# Finding the biaxial strain in the (0001) plane at which BN (P6_3/mmc) reaches a wanted volume per atom

Using VASP with rev-vdW-DF2, we search for the biaxial strain in the (0001) plane at which the volume per atom of BN (P6_3/mmc) equals 9.033 Å³, allowing 0.040 Å³. Runs can be performed at -1, 0, +1 and +2 %, but not at any intermediate setting.

A first run at 0 % gives 8.931 Å³. Because stretching a crystal usually gives it more volume, a value that is too low points toward +1 %. That run gives 9.125 Å³. The search ends without a match. Results for 0 % and +1 %, two adjacent settings, enclose 9.033 Å³ but both miss the tolerance. We report +1 %, at 9.125 Å³, as the closest, and estimate from a straight line that the target would be reached at about +0.5 %.